For TiNiSiGe (Pmn2_1), which shear strain between [001] and [100] gives a mean nearest-neighbour distance of 2.407 Å? Within 0.001 Å is close enough. Calculations with PET-OMAD-S in UPET 0.3.1 will tell. Only a fixed set of settings is allowed: 0, +2.25, +4.5 and +6.75 %.

To begin, we take 0 %. This yields 2.425 Å. Starting at an extreme setting gave a value that was too high. Only one direction is now open. The next run uses +2.25 % and returns 2.419 Å. A linear estimate from the last two points puts the target near +6.8 %. We run at +6.75 %, the closest setting on offer, and get 2.407 Å. That is close enough to 2.407 Å. The search stops after three runs.